**Finding the pressure at which In4BrCl3 (P4/mmm) reaches the wanted minimum direct gap**

You want to know what pressure brings the minimum direct gap of In4BrCl3 (P4/mmm) to 0.67 eV, give or take 0.03 eV. I find out with PBEsol in VASP. Keep in mind that the setup allows 0, 1.5, 3 and 4.5 GPa and nothing else.

Starting at 0 GPa, I get a value of 0.73 eV. The first run was made at an extreme of the available settings, and the value obtained was too high. Only the settings on one side therefore remain, and 1.5 GPa is taken next. It gives 0.56 eV. Although 0.67 eV falls between the results for the neighbouring settings 0 GPa and 1.5 GPa, neither of them comes within the tolerance, so the search ends without a match. Of the two, 0 GPa comes closest with 0.73 eV, and interpolating linearly between them puts the target near 0.5 GPa.